The goal is a band gap of 0.24 eV for In3TeSeS (Cm), give or take 0.01 eV. The question is what pressure gets there. We use LDA calculations in VASP to find out. A separate method, r2SCAN+D3(BJ), was used earlier to relax the crystal structures. Runs were possible at a fixed set of settings only. These were 0, 1.5, 3 and 4.5 GPa.

At 0 GPa, the calculation gives 0.36 eV.

A value that is too high at an end of the range leaves just one direction to go. So the search moves to 3 GPa. This run gives 0.20 eV.

One result is above the target and the other below, at 0 GPa and 3 GPa. A run at 1.5 GPa, in between, gives 0.24 eV.

That meets the target of 0.24 eV, so the search is over.